Which thickness of a film with (001) faces gives SrS (rock salt) a minimum direct gap of 2.947 eV, within 0.006 eV, is the question here, and calculations with r2SCAN in GPAW 26.7.0 settle it. Runs are available at 9, 12, 14.9 and 17.9 Å and at no other settings.

A first run at 12 Å returns 3.000 eV. The value lies above the target. One run alone does not reveal the direction, so we try 17.9 Å next and obtain 2.945 eV. This meets the target of 2.947 eV within the tolerance, so no further runs are needed.